### Searching crystals that contain palladium for a target density of states near the Fermi level

Which of 8 crystals that contain palladium has a density of states near the Fermi level of 0.875 states/eV per atom, within 0.030 states/eV per atom? Each candidate is calculated in turn. The calculations use optB88-vdW in CP2K. All structures had first been relaxed with PBEsol. The mean atomic mass needs no calculation here. The known values are listed below.

```
candidate	structure	mean atomic mass (u)
Pd2Pt	P-3m1	135.97
NiPd2IrGe2	P-4m2	101.50
TiPdSi2	Pmc2_1	52.61
PdGe	Pnma	89.53
LiAl2Pd	Heusler	41.83
Ni2Pd3PtSi3	Amm2	79.55
TiAgPd2	Heusler	92.14
TiZnPd2	Heusler	81.52
```

The candidates are crystals that contain palladium. For such crystals that contain palladium, earlier results link a higher mean atomic mass with a higher density of states near the Fermi level in most cases. The choice relies on this link.

A first calculation for Ni2Pd3PtSi3 gives 0.214 states/eV per atom. This lies below the target. The search moves to a higher mean atomic mass. The candidate is NiPd2IrGe2 (101.50 u), and it gives 0.363 states/eV per atom. Too low. The next pick is Pd2Pt, whose mean atomic mass is higher, at 135.97 u. The result is 1.840 states/eV per atom. No crystal was found. By the guiding rule, the mean atomic mass should lie between 101.50 u and 135.97 u. None of the remaining candidates has a mean atomic mass in that window. The nearest value was 0.363 states/eV per atom, for NiPd2IrGe2. The target was 0.875 states/eV per atom.